At which share of As replaced by P does the density of AlAsO4 (P3_121) come to 3.31 g/cm³, within 0.03 g/cm³? This was answered with MACE-MPA-0+D3(BJ) calculations in MACE 0.3.16. Runs were possible only at 0, 33.3, 66.7 and 100 %.

The search started at 66.7 %, which gave 2.84 g/cm³.

Too low, but one point did not fix the direction. A second run at 0 % gave 3.29 g/cm³. As this lay within the tolerance, the search stopped here, having used two runs.